# A target minimum direct gap among crystals that contain silicon

The target is a minimum direct gap of 5.34 eV, with a tolerance of 0.20 eV, among 13 crystals that contain silicon. Each candidate is calculated in turn with LDA in ABINIT. All structures were first relaxed with PBE, and these relaxed structures were used here.

The mean atomic mass is already known for every candidate and is listed below.

```
candidate  structure  mean atomic mass (u)
SiO2          P6_222                    20
TiSiO4         F-43m                    23
TiSiC2          P3m1                    25
NaGaSi2O6       C2/c                    24
HfSiO4         P-4m2                    45
Si3N4         P6_3/m                    20
ZrSiO4          Cmmm                    31
ZrSiO4         F-43m                    31
Na2Si2O5        Ccc2                    20
TiSiO4       P-42_1m                    23
InAgSi2O6      I-42m                    37
RbInSiO4        P6_3                    42
SiC         wurtzite                    20
```

The choice of candidates follows a pattern seen in earlier results for crystals that contain silicon: a higher mean atomic mass mostly comes with a smaller minimum direct gap. A first calculation for HfSiO4 yields a minimum direct gap of 2.33 eV. That is too low, so a crystal with a lower mean atomic mass comes next: ZrSiO4 (Cmmm), with 31 u. It gives 1.29 eV. The result for ZrSiO4 (Cmmm) moved away from the target, against the rule of thumb, so mean atomic mass is not all that counts. The search goes on. With the result too low, SiO2 follows, having a lower mean atomic mass of 20 u. It gives 5.42 eV. With this result, the search has found its crystal.